Tuning the mean nearest-neighbour distance of W3MoO12 (Pmm2) through the strain along [001] under uniaxial stress

The task is to find the strain along [001] under uniaxial stress at which W3MoO12 (Pmm2) has a mean nearest-neighbour distance of 1.8235 Å, to within 0.0007 Å, using calculations with PBEsol in VASP. You are limited to the settings -3, -1.5, 0, +1.5 and +3 %, and no runs can be made at values in between.

As a starting point we take 0 %, and the result is 1.8265 Å.

Because the result is too high and a single run says nothing about the direction, we add a run at +1.5 %. The result is 1.8230 Å.

This result is within the tolerance, which completes the search.

An interpolation between the runs places the exact value of 1.8235 Å at about +1.29 %.